# Search over biaxial strain in the (110) plane for a target density in TeSe2 (P4_32_12)

Using VASP 6.6.1 with PBE, we look for the biaxial strain in the (110) plane at which the density of TeSe2 (P4_32_12) comes to 4.781 g/cm³, to within 0.010 g/cm³. At settings other than -1, 0, +1 and +2 %, no runs can be done.

Starting at 0 % yields 4.855 g/cm³.

The value so far is too high. Since stretching a crystal usually lowers its density, the next run moves to +2 %, which gives 4.692 g/cm³.

Drawing a straight line through the last two points puts the target near +0.9 %, so +1 % comes next and gives 4.775 g/cm³.

The target of 4.781 g/cm³ is met within the tolerance, and the search is complete after three runs.

All runs described above are listed below in the order in which they were made.

| strain (%) | density (g/cm³) |
|---|---|
| 0 | 4.855 |
| 2 | 4.692 |
| 1 | 4.775 |